**Finding the shear strain between [0001] and [1-100] that gives NaLiNb2O6 (R3) the wanted minimum direct gap**

We want to find the shear strain between [0001] and [1-100] at which NaLiNb2O6 (R3) has a minimum direct gap of 3.23 eV, give or take 0.01 eV. To find it, we run PBE in VASP 6.6.1. We can only run the calculation at a fixed set of settings, namely 0, +0.75, +1.5 and +2.25 %.

Our first setting is 0 %, and it gives 3.27 eV.

So the opening run was at the edge of the range, and it gave too high a value. There is no room to go further out, which means every remaining candidate is on one side. We take +0.75 % next and get 3.23 eV. This result is within the tolerance, which ends the search.